## Looking through crystals of four elements for the right Debye temperature

The question was which of 16 crystals of four elements had a Debye temperature of 157.1 K, within 20.0 K. We calculated the Debye temperature one candidate at a time, with PBE in the unnamed code.

The table below gave the mean atomic mass of each candidate, known before the search started.

```
candidate           mean atomic mass (u)
Si2Ge4SnPb (Cm)                       84
Y2ScAlO6 (R3)                         35
GaPb2SbO6 (P4/mmm)                    70
HfMoCN (P3m1)                         75
LuScPt2Bi2 (R3m)                     171
Pb4Te2SeS (P2/m)                     149
ZnHg2Te2S (Cm)                       126
HfPtSe2S2 (Imm2)                      99
K2Li2GeSe4 (Fddd)                     53
YCd4AsO4 (P4/mmm)                     68
RbK3Ni2O4 (Amm2)                      38
Al6CoNi3Ru2 (Cmmm)                    50
AlGaIn2N4 (Pm)                        48
TiAu2MoO6 (P4/mmm)                    63
Y2ScAlO6 (P-6m2)                      35
CuHgTeS (P-4m2)                      106
```

Earlier results for crystals of four elements showed that those with a higher mean atomic mass mostly had a lower Debye temperature. We used that to guide the choice.

First up was GaPb2SbO6. Its Debye temperature was 401.0 K. To bring the value down, the next pick had a higher mean atomic mass. It was ZnHg2Te2S, whose mean atomic mass was 126 u, and the result was 166.4 K. This was the crystal we wanted, so we stopped there.